**Tuning the minimum direct gap of LiGaO2 (R-3m) by strain along [11-20] under uniaxial stress**

We search for the strain along [11-20] under uniaxial stress that brings the minimum direct gap of LiGaO2 (R-3m) to 3.969 eV ± 0.010 eV, using PBEsol in VASP. Only -1.2, 0, +1.2 and +2.4 % can be used as settings for the runs.

A first calculation at 0 % returns 4.180 eV.

The value is too high, but a single point gives no direction. At -1.2 % the result is 4.183 eV.

The last step went the wrong way, so the next run is at +1.2 %, on the other side. It gives 4.090 eV.

The direction is right, so the search continues further, to +2.4 %, and obtains 3.962 eV.

The value of 3.962 eV at +2.4 % is within tolerance, so the search stops after four runs.

The interpolated setting for exactly 3.969 eV is about +2.33 %.